**Finding the right share of Al replaced by Sc for a target density of AlN (wurtzite)**

The question here: at what share of Al replaced by Sc does the density of AlN (wurtzite) reach 3.33 g/cm³, within 0.02 g/cm³? We answer it with PBEsol calculations in VASP. Calculations can be done at 0, 25, 50, 75 and 100 % and at no other settings.

Our first calculation is at 100 %, and it gives 3.71 g/cm³. We started at the edge of the range and landed too high. From here the search can only go one way, so we try 50 %. This gives 3.62 g/cm³.

Right direction, too small a step. Going on to 0 % gives 3.25 g/cm³. Since 0 % and 50 % bracket the target, the next run is at 25 %, between them, and gives 3.33 g/cm³. This lands close enough to 3.33 g/cm³, and we stop.